Matching a wanted surface energy within films with (11-20) faces

Among 12 films with (11-20) faces, one with a surface energy of 1.97 J/m², within 0.03 J/m², is sought. Calculations use EAM in LAMMPS, for one candidate at a time. Earlier calculations provide the mean nearest-neighbour distance for each candidate, as listed in the table.

```
candidate       crystal structure   film  mean nearest-neighbour distance (Å)
Al2Cu(11-20)            CdI2 type  7.1 Å                                 2.53
Al6Ag(11-20)                  R-3  7.5 Å                                 2.75
CoCu(11-20)               WC type  6.1 Å                                 2.47
Cu3Au(11-20)                 R-3m  8.1 Å                                 2.52
AlCoAg(11-20)                P3m1  5.6 Å                                 2.54
AgPt(11-20)                  R-3m  9.7 Å                                 2.66
AlCuAg2(11-20)               P3m1  8.5 Å                                 2.66
TiAl(11-20)               WC type  5.8 Å                                 2.74
CoNiPd(11-20)                P3m1  7.8 Å                                 2.49
Ni2Pd(11-20)                P-3m1  3.9 Å                                 2.48
ZrTi2(11-20)                P-6m2  7.0 Å                                 2.84
WMo6(11-20)                   R-3  5.9 Å                                 2.68
```

For films with (11-20) faces, a larger mean nearest-neighbour distance mostly goes with a lower surface energy. The search uses this trend to pick candidates. First comes TiAl(11-20). Its result is 1.26 J/m². The result is too low. We turn to a smaller mean nearest-neighbour distance and choose Al2Cu(11-20) (2.53 Å). It yields 1.26 J/m². This lies below the target. We therefore try CoCu(11-20), whose mean nearest-neighbour distance is smaller, at 2.47 Å. Its result is 1.97 J/m². This is the crystal that was sought.